### Biaxial strain in the (0001) plane required for a target minimum optical phonon frequency in MoP (WC type)

This memo describes a search for the biaxial strain in the (0001) plane at which MoP (WC type) has a minimum optical phonon frequency of 364.42 cm⁻¹, within 2.00 cm⁻¹. Each run is a calculation with PBE in CP2K 2026.2. Only the settings -1.2, 0, +1.2 and +2.4 % can be used for the calculations.

We start at 0 %, which gives 390.25 cm⁻¹.

That is above the target, but one point does not tell which way to go. A run at +2.4 % gives 363.67 cm⁻¹.

With this result inside the tolerance, the search for 364.42 cm⁻¹ is complete after two runs.

Interpolation between the runs puts the exact value of 364.42 cm⁻¹ at about +2.33 %.